### BAs (zinc blende): biaxial strain in the (001) plane needed for a given density

Goal: find the biaxial strain in the (001) plane at which the density of BAs (zinc blende) reaches 5.26 g/cm³, within 0.02 g/cm³. Calculated with PBE+D4 in VASP 6.6.1. We can compute at -1.5, 0, +1.5 and +3 % and at no other settings.

Started at +1.5 %. Result: 5.15 g/cm³.

0 % is next, because stretching a crystal usually lowers its density and the value so far is too low. It gives 5.26 g/cm³. This is within the tolerance of the target. The search ends.